Our task is to locate the biaxial strain in the (001) plane that brings the minimum direct gap of InP (zinc blende) to 0.33 eV, within 0.01 eV, by means of WC calculations in FLEUR. The crystal structures used here had previously been relaxed with PBE. The admissible settings for a run are -2, -1, 0 and +1 %. No other values can be treated.

We begin at 0 %, which yields 0.30 eV.
The value falls short of the target, but one run does not tell us which way to proceed. We therefore try +1 %, which gives 0.18 eV.
The last step went in the wrong direction, so the next run is made on the other side, at -1 %. It gives 0.31 eV.
Since the last step moved toward the target without reaching it, we continue to -2 %, where the result is 0.33 eV.
This value is close enough to 0.33 eV, and the search is complete after four runs.